## Tuning the volume per atom of Al2GaAs3 (P3m1) by biaxial strain in the (0001) plane

To establish the biaxial strain in the (0001) plane at which the volume per atom of Al2GaAs3 (P3m1) equaled 23.79 Å³ to within 0.08 Å³, a series of r2SCAN calculations was run in GPAW 26.7.0. Only the settings -2.4, -1.2, 0, +1.2 and +2.4 % were available for the calculations.

The search began at -2.4 %, which gave 22.10 Å³. The result was too low, so the next setting was taken on the side indicated by the relation that stretching a crystal usually gives it more volume. -1.2 % was then calculated, giving 22.51 Å³. A linear estimate based on the last two runs gave about +2.5 %, and the next calculation was made at the nearest setting, +2.4 %. It gave 23.78 Å³. This value fell within the tolerance, so the search was concluded after three runs.